We are looking among 9 silicon-doped crystals that contain nitrogen for one with a maximum gap near the Fermi level of 1.2 eV, give or take 0.1 eV. Candidates are calculated one by one with PBE in Quantum ESPRESSO. We already have the distance to the site's neighbours of every candidate from earlier calculations. The table sums it up.

| candidate | crystal structure | defect | mean distance to neighbours (Å) |
|---|---|---|---|
| Sc3GaN4 | Pmm2 | Si-doped, cell of 32 atoms | 2.0071 |
| YSc2N3 | Immm | Si-doped, cell of 30 atoms | 2.5558 |
| Li2CN2 | I4/mmm | Si-doped, cell of 45 atoms | 1.7410 |
| Y2ScInN4 | Pmmm | Si-doped, cell of 32 atoms | 2.6334 |
| NaNO3 | R32 | Si-doped, cell of 45 atoms | 1.5757 |
| Ca2HN | P-3m1 | Si-doped, cell of 36 atoms | 2.7234 |
| GaInN2 | R-3m | Si-doped, cell of 28 atoms | 1.9816 |
| Ga3InN4 | P3m1 | Si-doped, cell of 32 atoms | 1.8251 |
| Al3GaIn2N6 | P31m | Si-doped, cell of 36 atoms | 1.8271 |

Among silicon-doped crystals that contain nitrogen, those with a larger distance to the site's neighbours mostly have a smaller maximum gap near the Fermi level, judging by earlier results. That shapes which candidate we try.

First up is Si-doped GaInN2, with a maximum gap near the Fermi level of 0.5 eV.

Too low. Next is Si-doped NaNO3, whose distance to the site's neighbours is smaller at 1.5757 Å, and it gives 2.8 eV.

A linear estimate from the last two points lands at about 1.8581 Å for distance to the site's neighbours. The closest remaining candidate is Si-doped Al3GaIn2N6 (1.8271 Å), which gives 1.3 eV.

This is the crystal we were looking for, so the search stops after three runs.